## Screening crystals that contain magnesium by formation energy

The aim is to find, among 10 crystals that contain magnesium, a crystal whose formation energy is -1.66 eV/atom within 0.09 eV/atom. We calculate one candidate after another, using PBEsol in VASP.

From earlier calculations, the volume per atom of each candidate is already known, and the table below lists these values.

```
candidate	volume per atom (Å³)
MgTi2NiO6 (R3)	9.997
Mg3CdTe3Se (Pmm2)	31.809
NaLaMg4P4 (P2/m)	21.868
MgBe9Ga2 (P-62m)	11.082
Ca2MgCdPd (Imm2)	24.738
MgZn2Te3 (P3m1)	29.677
Mg6ScAl2GaO12 (Pm)	11.177
Mg2GeO4 (spinel)	10.066
Mg3Cd5O8 (Pm)	14.494
Mg2Zn4GaIn3O12 (Pm)	12.378
```

Earlier results for crystals that contain magnesium show that those with a larger volume per atom mostly have a higher formation energy, and we use this to guide the choice.

Starting with Mg2GeO4, we get -2.45 eV/atom. That is too low, so next comes a crystal with a larger volume per atom: Mg2Zn4GaIn3O12, whose volume per atom is 12.378 Å³. It gives -1.72 eV/atom. The value agrees with the target within the tolerance, and the search is complete after two runs.